Finding the pressure that gives Sc2Ge2Te3S2 (Cm) a target effective electron mass

We want to find the pressure at which Sc2Ge2Te3S2 (Cm) has an effective electron mass of 0.52 mₑ, to within 0.01 mₑ, using r2SCAN in VASP 6.6.1. Because runs can only be done at 0, 1.5, 3 and 6 GPa, the question has to be settled at one of these settings.

Starting from 0 GPa, the result is 0.60 mₑ. The first run used the setting at the very end of the range, and its result came out too high. That leaves only the settings on one side of it, so the next run used 3 GPa, which gave 0.52 mₑ. This meets the tolerance, and the search is finished.